To find the biaxial strain in the (001) plane that gives Ba2ZrSnO6 (P4/mmm) a mean nearest-neighbour distance of 2.2395 Å (within 0.0005 Å), I ran VASP with PBEsol at several settings. Keep in mind that the settings are limited to -0.5, 0, +0.5 and +1 %.

At 0 %, the result was 2.2434 Å. The value so far is too high. We know that stretching a crystal usually moves its atoms apart. So I tried -0.5 % next. It gives 2.2393 Å. This lies within the tolerance of the target. The search took two runs.